We seek a crystal with a Debye temperature of 486 K, within 20 K, among 11 crystals of space group R3m. Each candidate is calculated in turn with PET-OMAD-S, using UPET 0.3.1.

Previous calculations have determined the mean nearest-neighbour distance of all candidates. The table gives these results.

```
candidate    mean nearest-neighbour distance (Å)
Al2Ga5As4P3                                 2.40
Zr3CN                                       2.26
Si4SnC5                                     1.91
GaTlAsP                                     2.44
Cd2TeSe                                     2.68
ScVNO                                       2.09
AgPtIr3                                     2.70
Zn2TeSe                                     2.49
Li2CdGe2Sn                                  2.64
Hg2TeSe                                     2.70
Si5Ge4Sn                                    2.41
```

For crystals of space group R3m, the Debye temperature has mostly decreased as the mean nearest-neighbour distance increased in earlier results. The choice of the next candidate follows this pattern.

1. For the first candidate, Si5Ge4Sn, the Debye temperature is 354 K.
2. The target lies above this value. The next crystal should have a smaller mean nearest-neighbour distance, and Zr3CN, at 2.26 Å, is chosen. Its result is 478 K.

This crystal meets the target of 486 K within the tolerance. Two runs were needed in total.